This search identifies, among 15 crystals that contain strontium, a crystal whose formation energy equals -0.532 eV/atom within 0.100 eV/atom, calculating one candidate at a time (PBEsol, VASP 6.6.1). Each candidate's volume per atom, taken from earlier calculations, is listed in the table.

\begin{tabular}{lrr}
\hline
candidate & structure & volume per atom (Å³) \\
\hline
SrPtTeO6 & P312 & 14.19 \\
SrMnAgAs2 & I-4m2 & 20.91 \\
BaSrTi2S6 & P-6m2 & 21.41 \\
BaSr2Pb3O9 & P4/mmm & 15.34 \\
SrW6O18 & P6/mmm & 14.49 \\
Sr3Ti2SnO9 & Cmmm & 12.36 \\
SrCu2O3 & Cmmm & 13.08 \\
SrIn2 & P6/mmm & 28.82 \\
SrAl2Ge2O8 & P-3 & 14.63 \\
Sr2TaRuO6 & C2/m & 12.42 \\
Ba2SrP2O8 & R-3m & 13.90 \\
SrSnNCl & R3m & 22.07 \\
SrMgZrVO6 & F-43m & 12.20 \\
Sr2SnPbO6 & Pmm2 & 14.41 \\
Sr4TeO3 & Pm-3m & 23.22 \\
\hline
\end{tabular}

The choice is guided by earlier results for crystals that contain strontium: those with a larger volume per atom mostly have a higher formation energy.

First, SrMgZrVO6 is calculated: -2.758 eV/atom. This is too low, so a crystal with a larger volume per atom follows: Sr4TeO3 (23.22 Å³), giving -1.966 eV/atom. To raise the result, the next candidate has a larger volume per atom: SrIn2 at 28.82 Å³, yielding -0.445 eV/atom. This crystal meets the target of -0.532 eV/atom, ending the search after three runs.